**Finding a crystal with the wanted elastic constant C44 among crystals of the Cu3Au type**

Using EAM in LAMMPS, I went through 11 crystals of the Cu3Au type one at a time to find one with an elastic constant C44 of 82.78 GPa, allowing 0.90 GPa.

Values of mean nearest-neighbour distance for all candidates were available from earlier calculations, as follows:

\begin{tabular}{lr}
\hline
candidate & mean nearest-neighbour distance (Å) \\
\hline
TiAg3 & 2.9028 \\
TaCo3 & 2.5934 \\
FePd3 & 2.7074 \\
AuPd3 & 2.7849 \\
Fe3Pd & 2.6172 \\
FeAu3 & 2.7990 \\
FeCu3 & 2.5646 \\
Pd3Pt & 2.7451 \\
FeAg3 & 2.8283 \\
Co3Au & 2.6129 \\
TaAg3 & 2.8916 \\
\hline
\end{tabular}

Among crystals of the Cu3Au type, earlier results showed mean nearest-neighbour distance and elastic constant C44 mostly moving in opposite directions: a larger mean nearest-neighbour distance usually meant a lower elastic constant C44. This guided the choice.

The first candidate was FeAu3, and its elastic constant C44 came out as 65.65 GPa. Too low, so I moved to a smaller mean nearest-neighbour distance and tried FePd3, whose mean nearest-neighbour distance is 2.7074 Å. The result was 84.30 GPa. From a linear estimate based on the last two results, the target corresponded to a mean nearest-neighbour distance of roughly 2.7149 Å. The closest remaining candidate was Pd3Pt, at 2.7451 Å, which gave 83.38 GPa. That matched the target of 82.78 GPa within the tolerance, which made this crystal the answer.